To find a formation energy of 0.2474 eV/atom within 0.0200 eV/atom among 10 crystals of space group P-6m2 that contain iridium, candidates are calculated one at a time with LDA in VASP.

The mean nearest-neighbour distance of each candidate, known from earlier calculations, is listed below.

| candidate | mean nearest-neighbour distance (Å) |
|---|---|
| IrRu5 | 2.6144 |
| Au2PtIr | 2.7523 |
| Al6CuIr | 2.4698 |
| Al3Cu3Ir2 | 2.4245 |
| Ir3Ru7 | 2.6213 |
| Pd3Ir | 2.7012 |
| Ir3Ru3W2 | 2.6774 |
| LiIr6P4 | 2.3804 |
| Rh3Ir | 2.6645 |
| PdIrRu2Si2 | 2.4747 |

Earlier results for crystals of space group P-6m2 that contain iridium show that those with a larger mean nearest-neighbour distance mostly have a higher formation energy, which guides the choice. The search begins with Ir3Ru7, with a formation energy of -0.0003 eV/atom. This is too low, so a crystal with a larger mean nearest-neighbour distance follows: Au2PtIr (2.7523 Å), which gives 0.2531 eV/atom. It is thus the crystal sought, identified after two runs.